### Finding the biaxial strain in the (010) plane at which Si4Ge11Sn (Pm) reaches a given volume per atom

We seek the biaxial strain in the (010) plane at which Si4Ge11Sn (Pm) has a volume per atom of 22.99 Å³. A deviation of 0.05 Å³ is accepted. The volume per atom is calculated with MACE-MPA-0, using MACE. Only the settings -1, 0, +1 and +2 % can be computed. Values between them are not available.

We begin at 0 %. The result is 23.32 Å³. So far the result is too high. It is known that stretching a crystal usually gives it more volume. The search therefore moves to -1 %. The value there is 23.02 Å³. This lies within the tolerance of the target, so the search ends.